For ZnSe (zinc blende), the biaxial strain in the (111) plane is sought at which the volume per atom comes to 23.927 Å³ within 0.050 Å³. The runs use PBE in VASP 6.6.1. Calculations are available only at the following settings: 0, +1, +2 and +3 %.

The first run, at +3 %, gives 24.604 Å³. The result is too high, and because stretching a crystal usually gives it more volume, the next setting is +1 %. It yields 23.928 Å³. With this value inside the tolerance, the search is complete after two runs.